Task: pick out, from 9 films with (11-20) faces, one with an ionisation energy of 6.735 eV (within 0.060 eV). The ionisation energy comes from HSE06@PBE runs in GPAW, one crystal per run. Structural relaxation was done first, with PBE, not with the method used for the values here. The table shows the band gap for every candidate, taken from earlier calculations.

```
candidate         crystal structure                    film  band gap (eV)
CdHgSeS(11-20)                    –  8 Å, Se at the surface            1.8
SnPbO2(11-20)                   R3m                   5.7 Å            1.7
CdPbTeS(11-20)                  R3m                   8.5 Å            2.4
GaAlN2(11-20)                  P3m1                   9.5 Å            3.5
Na3Li3Sb2(11-20)               P3m1                  12.7 Å            1.4
AlGaInP3(11-20)                P3m1                   6.0 Å            1.3
CaCd2As2(11-20)               P-3m1                   6.7 Å            0.7
Cd2TeSe(11-20)                  R3m                   6.8 Å            2.1
MgTe(11-20)                wurtzite                  11.5 Å            3.3
```

For films with (11-20) faces, earlier results link band gap and ionisation energy. Where the band gap is larger, the ionisation energy is mostly higher too. That steers the search. SnPbO2(11-20) comes first. Its ionisation energy is 4.862 eV. This is below the target. Next comes MgTe(11-20), whose band gap is larger: 3.3 eV. It gives 6.323 eV. A larger band gap should bring the value up. So we try GaAlN2(11-20), at 3.5 eV. The result is 6.705 eV. That is the crystal we wanted. It took three runs.